## Crystals of space group Pmmm: looking for a given maximum atomic spin moment

Out of 10 crystals of space group Pmmm, we want one whose maximum atomic spin moment comes to 1.33 μB, with a tolerance of 0.10 μB. The maximum atomic spin moment is computed with PBEsol in GPAW, one candidate after another.

The table below lists the mean nearest-neighbour distance of each candidate, taken from earlier calculations.

```json
[
  {"candidate": "CoNiCu2", "mean nearest-neighbour distance (Å)": 2.459},
  {"candidate": "CdFeTeS", "mean nearest-neighbour distance (Å)": 2.693},
  {"candidate": "MnFe2Ni3", "mean nearest-neighbour distance (Å)": 2.453},
  {"candidate": "LiLaVAs2", "mean nearest-neighbour distance (Å)": 2.670},
  {"candidate": "MnCdTe2", "mean nearest-neighbour distance (Å)": 2.914},
  {"candidate": "Zr2TiNbO8", "mean nearest-neighbour distance (Å)": 2.025},
  {"candidate": "Fe2NiPt", "mean nearest-neighbour distance (Å)": 2.492},
  {"candidate": "AlCoNiIr", "mean nearest-neighbour distance (Å)": 2.561},
  {"candidate": "CoNiPtRu", "mean nearest-neighbour distance (Å)": 2.562},
  {"candidate": "HfTi2WO8", "mean nearest-neighbour distance (Å)": 1.982}
]
```

Among crystals of space group Pmmm, a larger mean nearest-neighbour distance mostly goes with a larger maximum atomic spin moment, according to earlier results. That helps us decide which candidate to try.

Our first candidate, LiLaVAs2, gives a maximum atomic spin moment of 1.78 μB. Too high. We pick AlCoNiIr, whose mean nearest-neighbour distance is smaller at 2.561 Å, and obtain 1.08 μB. Drawing a straight line through the last two points, we expect the target near a mean nearest-neighbour distance of 2.600 Å. We pick CoNiPtRu (2.562 Å), the nearest remaining, and get 1.35 μB. This is the one we were looking for, found after three runs.